We ask at which pressure the volume per atom of Ti6GaPb (P-6m2) reaches 16.990 Å³, within 0.050 Å³, and answer this with PBE calculations in VASP 6.6.1. Runs are available at 0, 2, 4 and 8 GPa and at no other settings.

Our first calculation was done at 0 GPa. It yields 17.549 Å³.

The value so far is too high. Since pressure lowers the volume per atom, the next run moved to 4 GPa, which gave 16.974 Å³. This meets the target of 16.990 Å³ within the tolerance, which concludes the search.